# Worked solution: matching the mean nearest-neighbour distance of BaSr2Sn3O9 (P4/mmm) by choice of biaxial strain in the (001) plane

Question: for which biaxial strain in the (001) plane is the mean nearest-neighbour distance of BaSr2Sn3O9 (P4/mmm) equal to 2.1702 Å, within 0.0010 Å? I settle it with calculations at the PET-OMAD-S+D3(BJ) level in UPET. Runs are only possible at -1.6, -0.8, 0, +0.8 and +1.6 %.

My first calculation is at +0.8 %, and the result is 2.1947 Å.

0 % is the next setting I try, because the value is too high and stretching a crystal usually moves its atoms apart. It yields 2.1889 Å.

The direction was right, the step too small, so I try -0.8 % further on, which gives 2.1816 Å.

The straight line through the last two runs crosses the target at about -2.05 %. I therefore calculate at -1.6 %, the nearest setting, which yields 2.1707 Å.

I am now within the tolerance of the target and stop after four runs.